We sought the biaxial strain in its plane at which the mean nearest-neighbour distance of SnSeS (single layer) reaches 2.692 Å, within 0.003 Å. The mean nearest-neighbour distance was calculated with r2SCAN+D3(BJ) in GPAW 26.7.0. Only 0, +1.5, +3 and +6 % are available as settings for the runs.

Starting at 0 %, we obtain 2.625 Å. It is known that stretching a crystal usually moves its atoms apart. The result so far was too low, so the next setting was +3 %. This gave 2.658 Å. A straight line through the last two runs points to about +6.1 %. The run at +6 %, the nearest setting, gives 2.691 Å. The target was 2.692 Å, and this result is within the tolerance. The search ended after three runs.